Search among 16 crystals that contain carbon for a density of 13.14 g/cm³ (tolerance 0.50 g/cm³). Each candidate run separately, PBEsol in VASP.

Known mean atomic mass for all candidates:

| candidate | mean atomic mass (u) |
|---|---|
| MgH8C2S2N2O4 (P2_1/c) | 11.2 |
| VWC2 (R-3m) | 64.7 |
| H2CBr2 (C2/c) | 34.8 |
| HfC (rock salt) | 95.3 |
| MgC2 (CdI2 type) | 16.1 |
| BH12C3N (R3m) | 4.3 |
| Ti2CS (P6_3/mmc) | 35.0 |
| Be3C (I4/mmm) | 9.8 |
| Ta2C (CdI2 type) | 124.6 |
| CS2 (Cmce) | 25.4 |
| SiC (CsCl type) | 20.0 |
| WC2 (I4/mmm) | 69.3 |
| YNi2B2C (I4/mmm) | 40.0 |
| PbC2 (I4/mmm) | 77.1 |
| Ti2C (Fd-3m) | 35.9 |
| Mg2C (antifluorite) | 20.2 |

Among crystals that contain carbon, those with a higher mean atomic mass have mostly had a higher density in earlier results, so the search uses mean atomic mass as a guide.

1. BH12C3N first. Result 0.90 g/cm³.
2. To bring the result up, HfC is calculated next, with a higher mean atomic mass of 95.3 u. It gives 12.96 g/cm³.

HfC reaches 12.96 g/cm³, which meets the target. Two runs in total.